The aim is to locate the biaxial strain in the (0001) plane for which the volume per atom of TiMoN2 (P-6) comes to 10.31 Å³ within 0.02 Å³, using PBEsol in VASP 6.6.1. We can run the calculation at -0.8, 0, +0.8 and +1.6 % and at no other setting.

A first calculation at +1.6 % comes out at 10.56 Å³.

Because stretching a crystal usually gives it more volume, a result that is too high points toward 0 %. Running that setting gives 10.31 Å³.

That meets the target within the tolerance, so we can stop here.